Using PBE in ABINIT 10.8.3, we searched for the pressure at which the lattice parameter a of TiSi (Cmmm) came to 3.6151 Å, within 0.0020 Å. Runs were possible only at the settings 0, 2.5, 5 and 7.5 GPa, so the calculations were limited to these values.

The first setting tried was 0 GPa, and the result was 3.6531 Å. At this point the value was too high. From physics, pressure usually shortens the lattice parameters. Following this, 2.5 GPa was run next and gave 3.6413 Å. A straight line through the last two runs reached the target at about 8.1 GPa. The nearest available setting was 7.5 GPa, which gave 3.6142 Å. This met the target of 3.6151 Å within the tolerance, so the search was complete.